Using GPAW with PBE, I looked for the biaxial strain in the (001) plane at which the density of SrLuAl4Ge4 (P2/m) came to 4.84 g/cm³, allowing a deviation of 0.01 g/cm³. The calculations could only be run at 0, +0.8, +1.6 and +2.4 %.

At 0 %, the first result was 4.99 g/cm³. With the result too high, I used the fact that stretching a crystal usually lowers its density to pick the side of the next step. +1.6 % gave 4.89 g/cm³.

Drawing a straight line through the last two results put the target at roughly +2.40 %, so I ran the closest available setting, +2.4 %. It gave 4.84 g/cm³. With that run inside the tolerance, the search was complete after three runs.

The runs described above, in the order they were made, were as follows:

| strain (%) | density (g/cm³) |
|---|---|
| 0 | 4.99 |
| 1.6 | 4.89 |
| 2.4 | 4.84 |